**Required strain along [110] under uniaxial stress for a given uniaxial stress of Rb3Bi (Fm-3m)**

This memo records a search for the strain along [110] under uniaxial stress at which Rb3Bi (Fm-3m) reaches a uniaxial stress of 0.192 GPa, give or take 0.020 GPa. All runs use PBEsol in VASP. My runs are limited to -1.6, -0.8, +0.8 and +1.6 %.

The first run, at -1.6 %, gives -0.195 GPa.

It is known that more stretching needs more tensile stress. The value I have is too low, so I stepped to +0.8 % on the appropriate side and obtained 0.099 GPa.

A linear estimate from the last two points puts the target near +1.56 %. I ran the closest setting, +1.6 %, and got 0.197 GPa.

This is close enough to the target of 0.192 GPa, and the search ends after three runs.